We look for the biaxial strain in the (001) plane that brings the volume per atom of NiW (P4/mmm) to 13.13 Å³, within 0.02 Å³, using r2SCAN calculations in VASP 6.6.1. Each candidate setting must come from this list: -1.6, -0.8, 0, +0.8 and +1.6 %.

We start at +0.8 % and obtain 13.23 Å³.

The current value is too high. It is known that stretching a crystal usually gives it more volume, so the search shifts to 0 % and finds 13.13 Å³.

With 13.13 Å³ at 0 %, the search reaches its goal of 13.13 Å³ after two runs.